# Setting the volume per atom of LaPd3B (Pm-3m) through the pressure

At what pressure does LaPd3B (Pm-3m) reach a volume per atom of 16.392 Å³, to within 0.080 Å³? I run r2SCAN calculations in GPAW to answer that. I can run the calculations at 0, 4, 8 and 16 GPa and at no other settings.

My first run is at 0 GPa. It gives 17.006 Å³. So far the value comes out too high. I choose 8 GPa next because pressure lowers the volume per atom, and it gives 16.137 Å³. The linear estimate from the last two runs puts the target at about 5.7 GPa. At 4 GPa, the closest setting I can use, the value is 16.540 Å³. Although 16.392 Å³ falls between the results for the neighbouring settings 4 GPa and 8 GPa, neither of them comes within the tolerance, so the search ends without a match. Of the two, 4 GPa comes closest with 16.540 Å³, and interpolating linearly between them puts the target near 5.5 GPa.